Which of 10 films that contain phosphorus has an ionisation energy of 5.050 eV, within 0.030 eV? Candidates are calculated one at a time, using TPSS in VASP. All crystal structures come from an earlier relaxation with PBEsol. Known values of the band gap, from earlier calculations, are as follows:

| candidate | crystal structure | film | band gap (eV) |
|---|---|---|---|
| AlGa2SbP2(11-20) | – | 8 Å, Sb at the surface | 0.935 |
| Al5As2P3(11-20) | R3m | 7.9 Å | 1.303 |
| Al2PN(11-20) | R3m | 6.9 Å | 1.547 |
| BP(10-10) | wurtzite | 8.3 Å | 0.718 |
| Al2Ga4BiSbP4(11-20) | – | 8 Å, Bi at the surface | 0.887 |
| GaIn4Sb2P3(11-20) | R3m | 6.4 Å | 0.413 |
| In3As2P(110) | C222_1 | 11.4 Å | 1.079 |
| AlPO4(100) | I-4 | 10.1 Å | 4.277 |
| Al3Ga2As3P2(100) | Imm2 | 7.9 Å | 1.126 |
| Al3AsP2(010) | Imm2 | 17.6 Å | 1.024 |

The choice is guided by earlier results for films that contain phosphorus. There, a larger band gap usually means a higher ionisation energy. Candidate one is AlPO4(100). Result: 8.439 eV. That is too high. The next candidate has a smaller band gap: Al2Ga4BiSbP4(11-20), at 0.887 eV. It gives 4.787 eV. A straight line through the last two results points to a band gap of roughly 1.131 eV. Among those left, Al3Ga2As3P2(100) is nearest with 1.126 eV. Its result is 5.325 eV. The linear estimate calls for a band gap near 1.004 eV. The closest remaining candidate is Al3AsP2(010), with 1.024 eV. The result is 5.554 eV. Against expectation, Al3AsP2(010) moved the result away from the target. The band gap does not explain everything. Since the result is above the target, a crystal with a smaller band gap comes next. AlGa2SbP2(11-20), at 0.935 eV, gives 5.029 eV. The result matches 5.050 eV. This crystal is the answer.